This section looks for the biaxial strain in the (0001) plane at which the minimum direct gap of Mg3TeSe2 (P3m1) is 1.639 eV, within 0.007 eV. All runs use PBEsol in GPAW. The accessible settings are limited to -1.5, -0.75, 0, +0.75 and +1.5 %, and no intermediate values can be run.

Starting at -1.5 %, the result is 1.521 eV.

Because the opening run used the extreme setting and fell short of the target, the remaining options all lie on one side of it. Next in line is 0 %, with a result of 1.605 eV.

A straight line through the last two runs reaches the target at about +0.61 %. The nearest available setting is +0.75 %, which gives 1.638 eV.

This is within the tolerance of the target, and the search ends.